Out of 13 crystals of space group P3m1 that contain tellurium, I looked for one with a density of 4.9 g/cm³, within 0.2 g/cm³. Each candidate was calculated in turn using optB88-vdW in CP2K. The mean atomic mass was already available for all the candidates and is listed below.

| candidate | mean atomic mass (u) |
|---|---|
| Nb4TeSe4S3 | 75.9 |
| TaMoTe3S | 115.3 |
| W4TeSe4S3 | 106.3 |
| Ge2BiAsTe5 | 118.6 |
| WMoTe3S | 115.8 |
| TaWTe2Se2 | 129.7 |
| Al4TeSeS2 | 47.3 |
| MoSnTeSe3 | 96.5 |
| Ga4TeSeS2 | 68.7 |
| Zn3PbTe4 | 114.2 |
| TiTeSe | 84.8 |
| TaNbTe2Se2 | 114.5 |
| ZnCd2Hg3Te6 | 138.1 |

For crystals of space group P3m1 that contain tellurium, earlier results suggest that a higher mean atomic mass usually goes with a higher density. This trend helped to decide which candidate to try next.

I began with TaNbTe2Se2, which gives 7.4 g/cm³. The value is above the target, so the next candidate has a lower mean atomic mass. This is Nb4TeSe4S3 (75.9 u), which gives 5.6 g/cm³. A linear estimate based on the last two results suggests a mean atomic mass of about 60.9 u. Of the remaining crystals, Ga4TeSeS2 (68.7 u) lies nearest to this, and its result is 4.4 g/cm³. The search therefore ended without a match. On the basis of the results so far and the rule guiding the search, the crystal being sought should have a mean atomic mass between 68.7 u and 75.9 u, yet none of the untried candidates falls within that range. The closest result was that of Ga4TeSeS2, at 4.4 g/cm³.